**Setting the band gap of CaF2 (fluorite) by means of the biaxial strain in the (111) plane**

Calculations with VASP 6.6.1 at the G0W0@PBE level were used to find the biaxial strain in the (111) plane for which the band gap of CaF2 (fluorite) lies within 0.01 eV of 10.89 eV. The crystal structures were relaxed beforehand with a different method, LDA. Only a fixed set of settings could be run, namely -1, -0.5, 0, +0.5 and +1 %.

The first run, at +1 %, gave 10.87 eV.
At the extreme setting used first, the result came out too low. This left settings on one side only, and the following run, at 0 %, gave 10.93 eV.
The last two runs, joined by a straight line, point to about +0.67 %. I therefore calculated at +0.5 % and obtained 10.89 eV.
This is within the tolerance, so the search ended there after three runs.